Candidates among crystals of space group C2/m for a required formation energy

The question is which of 12 crystals of space group C2/m has a formation energy of -1.01 eV/atom, within 0.05 eV/atom. Candidates were calculated one after another with MACE-MPA-0 using MACE. The mean nearest-neighbour distance of each candidate, as known from earlier calculations, is listed in the following table.

| candidate | mean nearest-neighbour distance (Å) |
|---|---|
| CrW3Mo2N6 | 2.132 |
| NbNO | 1.953 |
| In3Au5Se4 | 2.613 |
| Cu5PtSn6 | 2.627 |
| Hf4CoCu | 2.783 |
| TiNbN2 | 2.123 |
| Cs2CuAuO2 | 2.268 |
| NiRuSi4 | 2.354 |
| BiSbTe3 | 2.951 |
| MnSb4 | 2.636 |
| Ru3PbO8 | 1.993 |
| TaNbRe2 | 2.730 |

Among crystals of space group C2/m, a larger mean nearest-neighbour distance has been found in earlier results to go mostly with a higher formation energy, and the choice of candidates was guided accordingly. The search was begun with BiSbTe3, for which -0.05 eV/atom was obtained. As the value exceeded the target, NiRuSi4, whose mean nearest-neighbour distance is smaller at 2.354 Å, was calculated next and gave -0.39 eV/atom. The target having been exceeded, Ru3PbO8 was chosen for its smaller mean nearest-neighbour distance of 1.993 Å. Its calculation gave -1.10 eV/atom. The two most recent results, joined by a straight line, point to a mean nearest-neighbour distance of roughly 2.039 Å. TiNbN2, with 2.123 Å, is the nearest remaining candidate, and its calculation gave -1.39 eV/atom. The calculation for TiNbN2 contradicted the rule of thumb by moving away from the target. Other factors besides the mean nearest-neighbour distance are therefore involved, and the search was continued. A crystal with a larger mean nearest-neighbour distance was needed after this low value, and Cs2CuAuO2, at 2.268 Å, was calculated, giving -1.00 eV/atom. Since the result corresponds to the target of -1.01 eV/atom, this crystal was taken as the one sought.